**Which of the crystals of space group I4/mcm meets a set maximum zone-centre phonon frequency without LO shift**

We search 9 crystals of space group I4/mcm for one with a maximum zone-centre phonon frequency without LO shift of 335 cm⁻¹, within 10 cm⁻¹, computing candidates one by one with PBEsol in the unnamed code.

Known values of the bulk modulus, taken from earlier calculations, are given for all candidates in the table.

```
candidate  bulk modulus (GPa)
Al5Ni                     102
Th2Sn                      80
In2Ir                     116
InTe                       28
Th2InH4                   104
CoMo2                     285
In2Co                      53
In2Rh                      94
Th2Zn                      76
```

The choice is guided by earlier results for crystals of space group I4/mcm: where the bulk modulus is higher, the maximum zone-centre phonon frequency without LO shift is mostly higher as well.

A first run on Th2Sn yields 169 cm⁻¹. With the result too low, we turn to In2Ir, which has a higher bulk modulus (116 GPa). Result: 202 cm⁻¹. The linear estimate from the last two results is a bulk modulus of about 261 GPa. CoMo2, with 285 GPa, is nearest among those left and gives 334 cm⁻¹. This crystal is the one sought, so the search ends after three runs.